The task is to find the pressure at which the minimum direct gap of MgSc2GeO6 (P2_1/c) reaches 5.145 eV, within 0.010 eV. This is determined by calculations with r2SCAN in the unnamed code. Calculations are available only at the following settings: 0, 5, 10 and 15 GPa.

A first calculation at 15 GPa yields 5.309 eV. Starting from an end setting gave a result that is too high. The search therefore proceeds in the one direction left open, to 5 GPa, where the result is 5.143 eV. This meets the target: at 5 GPa the value is 5.143 eV, after two runs in total.